Finding a chosen longitudinal speed of sound among crystals of four elements

Using SIESTA 5.4.2 with WC, the longitudinal speed of sound is calculated for one of 16 crystals of four elements after another, until one comes within 0.1 km/s of 5.7 km/s. The mean nearest-neighbour distance of each candidate comes from earlier calculations and is collected in the following table.

| candidate | mean nearest-neighbour distance (Å) |
|---|---|
| MgHgPb2As4 (I-4) | 2.6651 |
| TaNbP2O10 (P4mm) | 1.6242 |
| MgZnCd2O4 (P-4m2) | 2.0421 |
| Sr2ZrPbO6 (P4/mmm) | 2.2478 |
| Zn4TeSe2S (Pmm2) | 2.4240 |
| Cs2AgAsBr6 (Fm-3m) | 2.9098 |
| ScInCu2O4 (P-3m1) | 1.9100 |
| SrBiSbO6 (P312) | 2.1109 |
| Zn3CdSeS3 (P3m1) | 2.3819 |
| Li2LuYF8 (I-4) | 1.9648 |
| BaTi2SnO6 (Amm2) | 2.0155 |
| MgZn2CdO4 (I-42m) | 2.0062 |
| Ca6Sb2AsN (Fm-3m) | 2.6605 |
| K2TaBiO6 (Fm-3m) | 2.1741 |
| Cu2HgSiSe4 (I-42m) | 2.3900 |
| CdHgSeS (P3m1) | 2.5735 |

In earlier results for crystals of four elements, the ones with a larger mean nearest-neighbour distance mostly had a lower longitudinal speed of sound. This serves as a guide for the search.

1. First up is SrBiSbO6, with a result of 4.8 km/s.
2. To bring the value up, a crystal with a smaller mean nearest-neighbour distance is needed. ScInCu2O4, with a mean nearest-neighbour distance of 1.9100 Å, gives 5.8 km/s.

This crystal is within the tolerance, and the search is complete.